Our candidates are 11 crystals of space group Cm that contain phosphorus. The goal is a Debye temperature of 325.75 K, within 10.00 K. Each calculation uses PBE in the unnamed code and covers one crystal.

First, the mean nearest-neighbour distance of every candidate. Earlier calculations give these values:

```json
[
  {"candidate": "AlGa2B3P6", "mean nearest-neighbour distance (Å)": 2.085},
  {"candidate": "AlInP2", "mean nearest-neighbour distance (Å)": 2.429},
  {"candidate": "Ca2Be4As3P", "mean nearest-neighbour distance (Å)": 2.410},
  {"candidate": "AlGa3SbAs2P", "mean nearest-neighbour distance (Å)": 2.472},
  {"candidate": "Ca2Be4AsP3", "mean nearest-neighbour distance (Å)": 2.368},
  {"candidate": "Al2Ga4As3P3", "mean nearest-neighbour distance (Å)": 2.413},
  {"candidate": "Ga2AsP", "mean nearest-neighbour distance (Å)": 2.411},
  {"candidate": "Ga5InP6", "mean nearest-neighbour distance (Å)": 2.393},
  {"candidate": "Al6SbAs3P2", "mean nearest-neighbour distance (Å)": 2.445},
  {"candidate": "Ga4In2As3P3", "mean nearest-neighbour distance (Å)": 2.451},
  {"candidate": "Al6As5P", "mean nearest-neighbour distance (Å)": 2.441}
]
```

Earlier results for crystals of space group Cm that contain phosphorus show that those with a larger mean nearest-neighbour distance mostly have a lower Debye temperature. We use this to guide the choice.

First up is Ga5InP6, with a Debye temperature of 396.02 K. We are above the target. So we look for a larger mean nearest-neighbour distance. Ga4In2As3P3, at 2.451 Å, gives 323.38 K. That is close enough to 325.75 K. This crystal is the one we wanted.